This brief records a search among 16 crystals of space group I4/mmm that contain oxygen for a band gap of 3.025 eV (tolerance 0.070 eV). Each candidate is calculated in turn with GPAW at the HSE06@PBE level. The crystal structures had been relaxed beforehand with PBEsol. The table below gives the known mean atomic mass for every candidate.

| candidate | mean atomic mass (u) |
|---|---|
| K2Na2I2O | 56.28 |
| Ba4Zr2SnPbO12 | 62.48 |
| K2Li2I2O | 51.70 |
| Nb2O5 | 37.97 |
| Sr4As2O | 73.76 |
| Li2MgTa2O7 | 42.67 |
| La2TeO2 | 87.48 |
| SrO2 | 39.87 |
| Hf2N2O | 80.20 |
| SrLi2Nb2O7 | 33.28 |
| TaNbAl2Pb4O12 | 67.43 |
| RbAuO | 99.48 |
| CsAgO | 85.59 |
| Mg2ZnO3 | 27.00 |
| BaLi2Ta2O7 | 52.09 |
| K2HgO2 | 62.16 |

Earlier results for crystals of space group I4/mmm that contain oxygen show that those with a higher mean atomic mass mostly have a smaller band gap. This relation guides the choice of the next candidate.

1. The first result, for Li2MgTa2O7, is 4.034 eV.
2. The result is too high, so a crystal with a higher mean atomic mass is taken next: Sr4As2O, with a mean atomic mass of 73.76 u. It gives 1.923 eV.
3. Drawing a straight line through the last two points gives a mean atomic mass of approximately 57.53 u. Among the candidates not yet calculated, K2Na2I2O (56.28 u) is nearest, and it gives 2.985 eV.

With this result inside the tolerance, the crystal is identified and the search stops.